Using UPET 0.3.1 with PET-OMat-S, the mean nearest-neighbour distance is calculated for candidates from 9 crystals that contain tin, one at a time, until one reaches 1.942 Å within 0.030 Å. For each candidate, the mean atomic mass is available in advance, as follows.

```
candidate    structure  mean atomic mass (u)
GaPt12GeSn2     I4/mmm                   170
Cu3Ag3Sn2          R3m                    94
TiCuSn          P6_3mc                    77
Zn4HgSnS6        P-3m1                    64
Si3Sn2C5          P3m1                    38
Y2ZnSnS6         P-6m2                    55
CdSnO3             R-3                    56
Ni20Sn3B6        Fm-3m                    55
Mn5Sn3        P6_3/mcm                    79
```

In earlier work on crystals that contain tin, those with a higher mean atomic mass were mostly found to have a larger mean nearest-neighbour distance. Candidates are picked with this in mind.

The search starts with Mn5Sn3, which gives 2.664 Å. The result lies above the target. The next choice, Si3Sn2C5, has a lower mean atomic mass of 38 u and gives 1.962 Å. This crystal is therefore the one being looked for.